**Target transverse strain of WMoSe3S (Pm): scan over strain along [010] under uniaxial stress**

The task was to find the strain along [010] under uniaxial stress at which the transverse strain of WMoSe3S (Pm) reached 0.15 %, within 0.03 %. This was answered with calculations using rev-vdW-DF2 in VASP. Runs could be carried out only at -1.6, -0.8, +0.8 and +1.6 %.

A first run was made at +0.8 %. It gave -0.15 %. Because a crystal that is stretched in one direction usually shrinks across it, a value that was too low pointed towards -1.6 %. The run at -1.6 % gave 0.31 %.

A linear estimate from the last two runs put the target at about -0.77 %, so we ran at -0.8 %, the closest setting available. It gave 0.15 %. The value fell within the tolerance around the target of 0.15 %, which ended the search.